## Biaxial strain in the (001) plane needed for a chosen mean nearest-neighbour distance in La2AlCo2As (P4mm)

Question: at which biaxial strain in the (001) plane does the mean nearest-neighbour distance of La2AlCo2As (P4mm) come to 2.643 Å, within 0.001 Å? I answer it with PET-OMat-S calculations in UPET 0.3.1. Runs are possible at 0, +0.5, +1 and +1.5 % only.

Starting point +1.5 %. Result: 2.648 Å. Current result: too high. Because stretching a crystal usually moves its atoms apart, the next setting is +0.5 %. It gives 2.637 Å.

From a straight line through the last two runs: about +1.05 %. Next run at +1 %, the closest I can use. Result: 2.643 Å. That is within the tolerance, so I stop here.